This entry searches for the biaxial strain in the (0001) plane at which the density of MgMoN2 (P6_3/mmc) is 6.297 g/cm³, allowing 0.020 g/cm³. PBEsol calculations in GPAW supply the values. Runs are possible only at the following settings: -1.5, 0, +1.5 and +3 %.

At 0 % the result is 6.446 g/cm³. The value so far is too high. Since stretching a crystal usually lowers its density, the next run moves to +1.5 %, which gives 6.289 g/cm³. The result is within the tolerance, so no further runs are needed. The search took two runs in total.